## Strain along [010] under uniaxial stress needed for a target minimum direct gap in Si3SnO8 (C2/m)

Goal: find the strain along [010] under uniaxial stress at which Si3SnO8 (C2/m) has a minimum direct gap of 2.989 eV, within 0.020 eV. We use PBE calculations in Quantum ESPRESSO. The data set covers -2, -1, 0, +1 and +2 % and no other settings.

First run: at 0 %, 3.106 eV. This is too high. One run does not show which way to go, so a second run is made at -2 %. It gives 3.330 eV.

By a straight line through the last two points, the target lies at about +1.0 %. Nearest setting: +1 %. Result: 2.997 eV. This is within the tolerance. The search ends here.